**Finding the biaxial strain in the (001) plane at which ZnCu2GeTe4 (I-4) reaches a target in-plane stress**

This workflow looks for the biaxial strain in the (001) plane that brings the in-plane stress of ZnCu2GeTe4 (I-4) to −0.65 GPa, allowing a deviation of 0.10 GPa, and answers the question with PBEsol calculations in the unnamed code. Calculations are limited to a fixed set of settings, namely -1.6, -0.8, +0.8 and +1.6 %.

A first calculation at +0.8 % yields 0.57 GPa. It is known that more stretching needs more tensile stress. With the value so far too high, the workflow continues on the side this indicates and calculates −1.6 %, which yields −1.17 GPa. A linear estimate based on the last two runs gives about −0.88 %, and the run at the nearest available setting, −0.8 %, results in −0.58 GPa. The result is within the tolerance, so the workflow accepts it and stops the search.

Taken together, the runs described in this section are summarised below in the order in which they were made.

```
strain (%)  in-plane stress (GPa)
0.8                          0.57
−1.6                        −1.17
−0.8                        −0.58
```